Sought: the share of Cl replaced by Br that gives SrCaCl4 (R-3m) a volume per atom of 29.0 Å³ ± 0.3 Å³. Method: PBE. Program: Quantum ESPRESSO 7.5. Calculations are available only at 0, 25, 50, 75 and 100 %.

At 50 %, the calculation yields 30.0 Å³.

This is too high. The direction of the dependence is not yet known, so a second run is made at 0 %. It gives 27.3 Å³.

A straight line through the last two runs reaches the target at about 31 %. The nearest available setting is 25 %, which gives 28.8 Å³.

This meets the target within the tolerance. No further runs were made.